## PtSn2Se6 (P-3m1): finding the pressure that gives a chosen volume per atom

At what pressure does the volume per atom of PtSn2Se6 (P-3m1) reach 21.436 Å³, within 0.100 Å³? Calculations with PET-OMat-S+D3(BJ) in UPET 0.3.1 answer this question. Runs are possible at 0, 1.5, 3, 4.5 and 6 GPa and at no other setting.

At 0 GPa, the calculation yields 23.265 Å³. At this stage the value is too high. Because pressure lowers the volume per atom, the search moves to 1.5 GPa. The result is 22.553 Å³. By a linear estimate, the target lies at about 3.9 GPa. The closest setting we can use is 4.5 GPa, which gives 21.467 Å³. The result falls within the tolerance around the target. The search is complete after three runs.

For reference, the next table records every run in this section. The rows follow the order in which the runs were made.

| pressure (GPa) | volume per atom (Å³) |
|---|---|
| 0 | 23.265 |
| 1.5 | 22.553 |
| 4.5 | 21.467 |